## Search among crystals that contain lanthanum for a given formation energy

This section looks among 12 crystals that contain lanthanum for one whose formation energy lies within 0.100 eV/atom of -1.390 eV/atom. Each candidate was calculated in turn with PBEsol in VASP.

For each candidate, the volume per atom was already available from earlier calculations. These values are as follows.

| candidate | volume per atom (Å³) |
|---|---|
| LiLaAg4Ge4 (P4mm) | 20.1 |
| LaAgPbTeO6 (F-43m) | 14.1 |
| La4ScIn3O12 (P-1) | 13.7 |
| La2CuO4 (Cmce) | 13.3 |
| LaAsO4 (I4_1/a) | 13.2 |
| LaCu5 (P6/mmm) | 15.2 |
| La2GaInO6 (R-3) | 12.8 |
| LaCu2Ge2 (I4/mmm) | 17.6 |
| La2S2O (Pnma) | 22.2 |
| KLaTi2O6 (Amm2) | 11.8 |
| CaLa2CrO6 (R-3) | 12.9 |
| LaMg2Pt9 (R-3m) | 17.6 |

In earlier results for crystals that contain lanthanum, those with a larger volume per atom mostly had a higher formation energy. I relied on this when choosing the next candidate.

1. I began with LaCu5, which gave -0.133 eV/atom.
2. This is too high, so I turned to a crystal with a smaller volume per atom: KLaTi2O6, whose volume per atom is 11.8 Å³. It gave -3.186 eV/atom.
3. From the last two results, a linear estimate pointed to a volume per atom of about 13.8 Å³. Among the remaining candidates, La4ScIn3O12 was closest, with 13.7 Å³, and its result was -2.874 eV/atom.
4. This is too low, so I turned to a crystal with a larger volume per atom: LaAgPbTeO6, whose volume per atom is 14.1 Å³. It gave -1.445 eV/atom.

That places the crystal within the tolerance, and the search among the candidates ended there.